Which of 8 crystals of space group I-42m reaches a formation energy of -0.5244 eV/atom within 0.0900 eV/atom? We answer this by calculating each candidate in turn with TPSS in VASP 6.6.1. The table below lists the mean nearest-neighbour distance of every candidate from earlier calculations.

```
candidate,mean nearest-neighbour distance (Å)
Zn3CdO4,2.0178
Al2GaInSb4,2.6975
GaIn3Se4,2.6953
SrCaTi2O6,2.0764
CaTi2PbO6,2.0812
MgZn3O4,1.9791
Mg2AlAgSe4,2.4872
CaZn3O4,2.0241
```

Earlier work on crystals of space group I-42m shows the formation energy mostly rising together with the mean nearest-neighbour distance, so candidates with a larger mean nearest-neighbour distance are expected to have a higher formation energy.

Al2GaInSb4 comes first and gives -0.1095 eV/atom.

Since the value lies above the target, we choose a smaller mean nearest-neighbour distance and calculate Mg2AlAgSe4 (2.4872 Å), which gives -0.9730 eV/atom.

The value falls short, so we move to GaIn3Se4, with a larger mean nearest-neighbour distance of 2.6953 Å. It returns -0.4973 eV/atom.

This crystal is the one the search looks for, so it ends here.